# Selecting among crystals that contain calcium by minimum direct gap

The search looks among 8 crystals that contain calcium for one with a minimum direct gap of 1.213 eV, within 0.090 eV. Candidates are calculated one by one with WC in FLEUR. Before these calculations, all structures had been relaxed with PBEsol.

The table lists the known mean atomic mass of every candidate.

```
candidate	structure	mean atomic mass (u)
Ca2AsBr	R-3m	58.7
CaMg2Sb2	P-3m1	66.4
CaMgSO	R3m	28.1
BaCaZrHfO6	Pmmm	54.3
CaMg2Bi2	P-3m1	101.3
CaMgO2	R-3m	24.1
SrCaTi2O6	Imm2	31.9
BaCaTi2O6	P4/mmm	36.9
```

Earlier data on crystals that contain calcium show that the minimum direct gap is mostly smaller where the mean atomic mass is higher. This holds for crystals that contain calcium and directs the search.

1. First, Ca2AsBr is calculated: 1.490 eV.
2. With the value too high, the next candidate is CaMg2Sb2, with a higher mean atomic mass (66.4 u). It yields 1.390 eV.
3. The target lies below this value, so CaMg2Bi2, at a higher mean atomic mass of 101.3 u, is calculated next: 0.518 eV.

Over three runs, no crystal with the wanted mean atomic mass was found. The rule guiding the search, together with the results, puts this value between 66.4 u and 101.3 u. None of the untried candidates lies in that interval. CaMg2Sb2 came closest, at 1.390 eV.